The question is which of 11 crystals that contain magnesium reaches a band gap of 3.02 eV, within 0.20 eV. Candidates are calculated one after another using r2SCAN in VASP. The crystal structures had been relaxed with PBEsol before these calculations. Each candidate is listed with its mean atomic mass, which is already known.

| candidate | structure | mean atomic mass (u) |
|---|---|---|
| CaMg14W | P-6m2 | 35 |
| MgBe5B4O12 | P2/m | 14 |
| Mg2AsI | P3m1 | 63 |
| MgZnO2 | Pmmn | 30 |
| MgPbS2 | R-3m | 74 |
| Na2Mg2SbAs | Pccm | 49 |
| LiMgSb | half-Heusler | 51 |
| Mg2Sb | I4/mmm | 57 |
| Mg3CdF8 | Cmmm | 28 |
| MgTlGe | P6_3mc | 100 |
| MgCdAgSn | F-43m | 91 |

Guide for the choice: in earlier results for crystals that contain magnesium, mean atomic mass and band gap mostly move in opposite directions, a higher mean atomic mass with a smaller band gap. A first calculation for LiMgSb gives 0.00 eV. That is below the target, so the next candidate should have a lower mean atomic mass: MgBe5B4O12, whose mean atomic mass is 14 u. It gives 6.12 eV. The last two results give a linear estimate of about 33 u for the mean atomic mass. Among the remaining crystals CaMg14W is closest, at 35 u. It gives 0.00 eV. A straight line through the last two results puts the target at a mean atomic mass of about 25 u. Of those left, Mg3CdF8 comes nearest (28 u) and gives 5.71 eV. Following a straight line through the last two results, a mean atomic mass of about 31 u should fit. MgZnO2, with 30 u, is the nearest remaining and gives 3.08 eV. Close enough to 3.02 eV, so this crystal is the one looked for.